# Which share of Ga replaced by In gives Ga2TeS2 (I4_1md) the wanted lattice parameter c

Target: a lattice parameter c of 10.45 Å ± 0.04 Å for Ga2TeS2 (I4_1md), by adjusting the share of Ga replaced by In. Calculations: optPBE-vdW, VASP. The calculations can be run at 0, 25, 50, 75 and 100 % and at no other settings.

Starting at 50 %, the result is 10.66 Å. The result lies above the target. To find the direction, a second run at 100 % follows, giving 11.09 Å.

A linear estimate from the last two points puts the target near 26 %. We run at 25 %, the closest setting, and get 10.47 Å. The result lies within the tolerance, and the search ends after three runs.